Searching crystals that contain gallium for a given volume per atom

Which of these 14 crystals that contain gallium has a volume per atom of 24.36 Å³, within 0.70 Å³? We find out by calculating one candidate after another with SevenNet-l3i5 in SevenNet. The table lists the known mean atomic mass of each candidate.

```
candidate    structure  mean atomic mass (u)
Al3Ga3As2P4         Cm                  47.0
GaInSbP           Pmm2                  84.3
GaAl3As4            Cc                  56.3
GaFe6Sn          P-6m2                  65.4
MgGa2O4           Imma                  32.5
GaNi2Bi         Pmn2_1                  99.0
Ga4AsP3          P-4m2                  55.8
LuGa5Co         P4/mmm                  83.2
La2AlGaO6         I4/m                  47.1
Mn2GaB          Pmn2_1                  47.6
Ga6InSb5N2         R3m                  83.6
YGaInN3           I4mm                  52.6
AlGa3TeSeS2         P1                  63.4
Ga2In3Sb5           C2                 109.3
```

Among crystals that contain gallium, a higher mean atomic mass has mostly gone with a larger volume per atom in earlier results, so the search uses that. The first crystal calculated is AlGa3TeSeS2. Result: 26.92 Å³. Too high. So next a crystal with a lower mean atomic mass: Ga4AsP3, whose mean atomic mass is 55.8 u. It gives 21.47 Å³. A linear estimate puts the required mean atomic mass at about 59.8 u. Among the remaining crystals GaAl3As4, at 56.3 u, is nearest. Its result is 23.69 Å³. That matches the target of 24.36 Å³, so this crystal is the one, found after three runs.